### Screening crystals of space group P3m1 that contain sulfur by minimum direct gap

The aim is to find, among 12 crystals of space group P3m1 that contain sulfur, one with a minimum direct gap of 1.1 eV, within 0.1 eV. Candidates are calculated one by one with GLLB-SC in GPAW 26.7.0. Structures come from a prior relaxation with PBEsol. For guidance, the mean atomic mass of each candidate is given here.

\begin{tabular}{lr}
\hline
candidate & mean atomic mass (u) \\
\hline
Mg2Zn4Te3S3 & 66 \\
Zn2HgS3 & 71 \\
ZnCd7S8 & 69 \\
Zn3BeSeS3 & 48 \\
Zn2CdS3 & 57 \\
Zn6CdHgS8 & 60 \\
Zn3HgS4 & 66 \\
Zn3Te2S & 81 \\
ScCuS2 & 43 \\
Zn2Be2Te2SeS & 64 \\
ZnBeS2 & 35 \\
Cd3HgSeS3 & 89 \\
\hline
\end{tabular}

Within crystals of space group P3m1 that contain sulfur, earlier results indicate that the minimum direct gap is mostly smaller where the mean atomic mass is higher. This guides which candidate comes next.

For Zn6CdHgS8, the first candidate, the minimum direct gap comes out as 1.9 eV. Too high, so the search moves to a higher mean atomic mass and takes Zn2HgS3 (71 u), which yields 1.7 eV. This is too high, so the next candidate has a higher mean atomic mass: Zn3Te2S, at 81 u. It gives 1.0 eV. This is the crystal the search was looking for.